A target electron affinity among films that contain nitrogen

Question: which of 11 films that contain nitrogen has an electron affinity of 1.746 eV, within 0.100 eV? The electron affinity is calculated with HSE06@PBE in GPAW, one candidate at a time. The crystal structures were relaxed beforehand with PBE.

Earlier calculations give the band gap of each candidate:

| candidate | crystal structure | film | band gap (eV) |
|---|---|---|---|
| Ga2InN3(100) | Cmc2_1 | 15.0 Å | 2.1 |
| Al3B3SbN5(11-20) | – | 9 Å, Sb at the surface | 1.9 |
| Li4IN(11-20) | R-3m | 5.8 Å | 2.7 |
| B2PN(11-20) | P3m1 | 5.8 Å | 1.6 |
| AlGa2In3N6(10-10) | P31m | 15.2 Å | 1.6 |
| NaNO2(010) | Imm2 | 13.7 Å | 3.9 |
| MgGeN2(100) | Pna2_1 | 8.3 Å | 2.5 |
| GaInN2(100) | Pmn2_1 | 5.1 Å | 1.5 |
| ZnSiN2(11-20) | R3m | 9.3 Å | 2.5 |
| AlN(0001) | P6_3/mmc | 12.6 Å | 4.5 |
| MgHfN2(110) | I-42d | 6.9 Å | 2.2 |

Since earlier results for films that contain nitrogen mostly pair a larger band gap with a smaller electron affinity, the search is guided by the band gap.

First candidate: AlGa2In3N6(10-10), with 4.410 eV.

To lower the result, the next crystal has a larger band gap: NaNO2(010), 3.9 eV, giving 3.672 eV.

The result is above the target. A larger band gap is needed, so AlN(0001) (4.5 eV) comes next and gives 1.688 eV.

This matches the target of 1.746 eV, so this crystal is the one sought. The search ends after three runs.